Which of 8 crystals that contain hydrogen has a band gap of 3.5 eV, to within 0.1 eV? To answer this, the band gap is calculated with vdW-DF in SIESTA for one candidate at a time. Prior to these calculations, all structures were relaxed with PBE.

Known values of the mean atomic mass for all candidates are collected in the table below.

```
candidate,structure,mean atomic mass (u)
Li2PH2Cl,Pm,13.72
LiTa2HO6,R3,46.58
Li2AsH2Cl,Pmm2,21.04
Ta2AgHO6,R3,56.68
NaTa2HO6,R3,48.19
Li2SbH2Cl,Pm,28.85
Li2H2NCl,Pm,10.89
KTa2HO6,R3,49.80
```

Earlier results for crystals that contain hydrogen show that those with a higher mean atomic mass mostly have a larger band gap, and this guides the choice of candidates.

NaTa2HO6 is calculated first and gives 3.7 eV. To lower the result, the search moves to a lower mean atomic mass, selecting LiTa2HO6 (46.58 u). The value obtained is 3.5 eV. With this value, the crystal meets the target of 3.5 eV and the search is complete after two runs.